Task: find the biaxial strain in the (001) plane at which the volume per atom of Al4GaSbP4 (Cm) reached 22.1 Å³, within 0.1 Å³. Calculations were run with PBE in VASP 6.6.1. Only the settings -4.5, -3, -1.5 and 0 % were available for runs.

First run at 0 %: 22.5 Å³.

So far the result was too high. It is known that stretching a crystal usually gives it more volume. On that basis −3 % was chosen next. It gave 21.7 Å³.

Fitting a straight line to the last two runs gave about −1.5 %. The closest setting on hand, −1.5 %, was run next and gave 22.1 Å³.

That met the target within the tolerance. The search was closed after three runs.